## Picking out one of the crystals that contain cadmium by its band gap

This search asks which of 12 crystals that contain cadmium reaches a band gap of 0.98 eV, within 0.07 eV. We use LDA in CP2K and calculate one candidate at a time.

For each candidate, the formation energy is known from previous calculations. These values are collected here.

| candidate | formation energy (eV/atom) |
|---|---|
| Cd5PbSe3S3 (Cm) | −0.528 |
| MgZnCdS3 (C222_1) | −1.001 |
| Zn2Cd5S7 (R3m) | −0.718 |
| CdSn5O6 (P4mm) | −1.255 |
| MgCdPb2As4 (I-4) | −0.070 |
| Cd2As3P (C2) | −0.034 |
| CdGeH2O4 (Pm) | −1.556 |
| Cd2SnPb2Te5 (R3m) | −0.297 |
| Ga2CdO4 (spinel) | −1.881 |
| GaInCdO4 (Imma) | −1.749 |
| Cd2AsP3 (C2) | −0.062 |
| TiCdNiTe4 (R3m) | −0.240 |

To choose among the candidates, we relied on a trend seen in earlier results for crystals that contain cadmium: a higher formation energy mostly goes with a smaller band gap.

The first candidate is MgZnCdS3, and its band gap comes out as 1.84 eV. This is too high, so we next take a crystal with a higher formation energy: Cd2AsP3, whose formation energy is −0.062 eV/atom. It gives 0.57 eV. A linear estimate from the last two results points to a formation energy of roughly −0.365 eV/atom. Among the crystals not yet calculated, Cd2SnPb2Te5 is nearest at −0.297 eV/atom, and we obtain 0.00 eV. With Cd2SnPb2Te5, the value went the wrong way, contrary to what the rule of thumb suggests. Evidently the formation energy alone does not decide the outcome. We carry on. Since we are below the target, we look for a lower formation energy. For Zn2Cd5S7 it is −0.718 eV/atom, and the result is 0.97 eV. This crystal is therefore the one we set out to find, with 0.98 eV as the target, and no further candidates needed checking.